The question addressed was which of 8 crystals with the rock-salt structure would have an effective electron mass of 0.379 mₑ with a tolerance of 0.008 mₑ. Calculations with GLLB-SC in GPAW were performed on one candidate at a time. The calculations used structures that had previously been relaxed with PBEsol. For each candidate, the band gap obtained in earlier calculations is listed in the table that follows.

<table>
<tr><th>candidate</th><th>band gap (eV)</th></tr>
<tr><td>BaS</td><td>4.4</td></tr>
<tr><td>ZnO</td><td>2.3</td></tr>
<tr><td>MgO</td><td>8.3</td></tr>
<tr><td>BaO</td><td>4.4</td></tr>
<tr><td>LiH</td><td>6.3</td></tr>
<tr><td>SrO</td><td>6.9</td></tr>
<tr><td>CaO</td><td>7.3</td></tr>
<tr><td>TlCl</td><td>4.1</td></tr>
</table>

Among crystals with the rock-salt structure, a larger band gap had been found mostly to go with a larger effective electron mass in earlier results. The search made use of this trend.

For SrO, the first candidate, the calculated effective electron mass was 0.577 mₑ.

As the value exceeded the target, the next candidate was TlCl, whose band gap was smaller at 4.1 eV. The result was 0.374 mₑ.

This crystal matched the target of 0.379 mₑ, and the search ended after two runs.